A bulk modulus of 30 GPa, to within 6 GPa, is the aim of a search among 14 crystals of two elements. Candidates are calculated one at a time with optB88-vdW in SIESTA 5.4.2. Earlier calculations give the following values of the volume per atom for the candidates.

| candidate | volume per atom (Å³) |
|---|---|
| HfSe2 (CdI2 type) | 25.61 |
| Na2Zn (I4/mcm) | 25.20 |
| FeCo (CsCl type) | 11.51 |
| AlSb (zinc blende) | 30.65 |
| IrO2 (rutile) | 10.87 |
| NbP (I4_1md) | 16.25 |
| LaS (rock salt) | 25.76 |
| NiSi (Pmmn) | 11.97 |
| TiS2 (P6_3mc) | 19.59 |
| CdSe (zinc blende) | 29.63 |
| PbF2 (fluorite) | 17.89 |
| AlPt (CsCl type) | 15.06 |
| CdF2 (fluorite) | 13.57 |
| NaBr (rock salt) | 26.69 |

For crystals of two elements, a larger volume per atom has mostly been found together with a lower bulk modulus. The next candidate is chosen on this basis.

The first candidate is NiSi, for which a bulk modulus of 148 GPa is obtained. Since the target has been exceeded, TiS2 is chosen for its larger volume per atom of 19.59 Å³, and it gives 44 GPa. The result exceeds the target, and a candidate with a larger volume per atom is therefore chosen, namely Na2Zn (25.20 Å³). It yields 22 GPa. The search was stopped after three runs. A volume per atom between 19.59 Å³ and 25.20 Å³ is indicated for the wanted crystal, but none of the remaining candidates lies in that interval. The nearest value, 22 GPa, was found for Na2Zn.